At which biaxial strain in the (001) plane does the mean nearest-neighbour distance of ZrHf3C2N2 (I4/mmm) reach 2.2811 Å, within 0.0030 Å? To answer this I ran calculations with SevenNet-0 in SevenNet 0.13.0. Please keep in mind that the runs are restricted to -2.25, -1.5, -0.75 and 0 %.

I began at -1.5 %, which gave 2.2738 Å. With the result too low, I relied on the fact that stretching a crystal usually moves its atoms apart. That points towards 0 %, which gave 2.2965 Å. A linear estimate from the last two runs places the target at about -1.02 %. I ran the nearest available setting, -0.75 %, and obtained 2.2912 Å. No setting meets the requirement. The target of 2.2811 Å lies between the results for -1.5 % and -0.75 %, which are neighbouring settings, but neither result is within the tolerance. The closer of the two is -1.5 %, with 2.2738 Å. A straight line between the two results reaches 2.2811 Å at about -1.19 %.